At which biaxial strain in the (110) plane does the minimum optical phonon frequency of TiO2 (I4_1/amd) come to 106 cm⁻¹, within 2 cm⁻¹? We answered this with PBEsol calculations in VASP 6.6.1. Only 0, +1.5, +3 and +4.5 % are available as settings for the runs.

Starting at 0 %, we obtain 140 cm⁻¹. The first run, at one end of the range of settings, gave a value above the target. All remaining settings lay on one side of it. We therefore ran +3 % next, which gave 123 cm⁻¹. The step was in the right direction but too short. A run at +4.5 % gives 107 cm⁻¹. With 107 cm⁻¹ at +4.5 %, the target is met after three runs.